A crystal with a band gap of 1.337 eV (tolerance 0.030 eV) is sought among 8 crystals of space group P-6m2 that contain sulfur. Each candidate is calculated in turn, using G0W0@PBEsol in VASP 6.6.1. The crystal structures had been relaxed beforehand with PBE+D3(BJ).

The mean atomic mass, already known, is listed for each candidate:

| candidate | mean atomic mass (u) |
|---|---|
| WMoSe2S2 | 83.64 |
| WMoS4 | 68.01 |
| WMo3S8 | 60.68 |
| WSeS | 98.29 |
| GaInS2 | 62.17 |
| W3MoS8 | 75.33 |
| Al2SeS | 41.25 |
| InS | 73.44 |

The selection was guided by earlier results for crystals of space group P-6m2 that contain sulfur, according to which those with a higher mean atomic mass mostly have a smaller band gap. The search begins with GaInS2, which gives 1.896 eV. The value exceeds the target. A higher mean atomic mass is chosen, that of WMoSe2S2 (83.64 u), giving 1.039 eV. The target corresponds, by a straight line through the two latest results, to a mean atomic mass of about 76.17 u. W3MoS8 is closest at 75.33 u. It gives 1.339 eV. This matches the target within the tolerance, and the search ends with this crystal.